The question for this entry: which of 10 crystals of the NiAs type has a Fermi velocity of 5.7 ×10⁵ m/s, within 0.2 ×10⁵ m/s? We calculate the Fermi velocity with PW91 in FLEUR, one candidate at a time. The crystal structures were relaxed beforehand with PBE, not with the method used for these values.

The table below lists the mean atomic mass of each candidate, which is already known.

| candidate | mean atomic mass (u) |
|---|---|
| TaN | 97 |
| TiSe | 63 |
| FeSe | 67 |
| FeS | 44 |
| MoN | 55 |
| SnSe | 99 |
| FeTe | 92 |
| ZrSe | 85 |
| RuSi | 65 |
| ZnAu | 131 |

Among crystals of the NiAs type, a higher mean atomic mass mostly goes with a higher Fermi velocity, according to earlier results. This tells us where to look first.

Our first calculation is for ZrSe: 4.2 ×10⁵ m/s.

That is too low, so next we take a crystal with a higher mean atomic mass: SnSe, whose mean atomic mass is 99 u. It gives 5.8 ×10⁵ m/s.

This is close enough to the target of 5.7 ×10⁵ m/s, and the search ends with this crystal after two runs.